For GaInO3 (Cmc2_1), a maximum zone-centre phonon frequency without LO shift of 729.4 cm⁻¹ is targeted, with a tolerance of 0.8 cm⁻¹. The strain along [100] under uniaxial stress is varied, and each setting is calculated with r2SCAN+D3(BJ) in the unnamed code. The available runs cover the settings -1.5, -0.75, 0, +0.75 and +1.5 %. No other setting can be run.

The first run, at +0.75 %, gives 721.3 cm⁻¹. The result lies below the target. To find the direction, a second run follows at +1.5 %, giving 717.2 cm⁻¹. Drawing a straight line through the last two points places the target near -0.73 %. At -0.75 %, the nearest setting, the result is 729.2 cm⁻¹. This result lies within the tolerance, so the search ends here.

The table that follows records each run in the sequence in which it was performed.

| strain (%) | max. phonon at Γ, no LO shift (cm⁻¹) |
|---|---|
| 0.75 | 721.3 |
| 1.5 | 717.2 |
| -0.75 | 729.2 |